The task is to find, among 12 crystals that contain selenium, a crystal with a density of 5.76 g/cm³, within 0.10 g/cm³. Each candidate is calculated in turn with r2SCAN+D3(BJ) in VASP. The table below gives the known mean atomic mass of each candidate.

```
candidate   structure  mean atomic mass (u)
Bi6Te3SeS5         Cm                   125
NbWTe2Se2        P3m1                   115
Sb4Te2SeS3         Pm                    92
ZnSeCl         P2_1/m                    60
Mo4Te3SeS4         Pm                    81
HfSeS             R3m                    97
BeCd5Se3S3       P3m1                    75
GeSn2Se6        P-31m                    87
ZrTeSe2            Pm                    94
WMo3Te5Se3         Pm                   112
Bi4SeS          P-3m1                   158
PtMoTe2Se2       P3m1                   117
```

We let earlier results for crystals that contain selenium guide the choice. In those, the ones with a higher mean atomic mass mostly have a higher density.

We start with BeCd5Se3S3, whose density comes out as 5.03 g/cm³. We need to go up, so we try a higher mean atomic mass: GeSn2Se6 at 87 u, which gives 5.73 g/cm³. That matches the target of 5.76 g/cm³, so this is the crystal we were looking for, found after two runs.